For GaCuSe2 (I-42d), the aim is a volume per atom of 20.73 Å³, within 0.20 Å³, and the quantity to be varied is the share of Se replaced by S. The calculations were carried out at the PET-OMat-S level in UPET. Calculations are, however, available only at 0, 25, 50, 75 and 100 %, so the answer must be drawn from these settings alone.

The first run, at 25 %, gives 21.68 Å³. As the value is above the target and the direction is not yet known, a second point is taken at 0 %, giving 22.62 Å³. Taking the last two results to lie on a straight line gives an estimate of about 50 %, and the run is made at the nearest available setting, 50 %. It gives 20.77 Å³. The result lies within the tolerance, so no further runs are needed.